For TaVC2 (P-6), which share of Ta replaced by Nb gives a maximum zone-centre vibration frequency of 741.54 cm⁻¹, within 1.00 cm⁻¹? I find out by running PET-OMAD-S calculations in UPET. I can only run the calculations at 0, 33.3, 66.7 and 100 %, so the answer must be picked from these settings.

I start at 66.7 % and get 747.82 cm⁻¹. Too high, but from one point I do not know which way to move. A second run at 100 % gives 741.85 cm⁻¹. That is within the tolerance, which ends the search.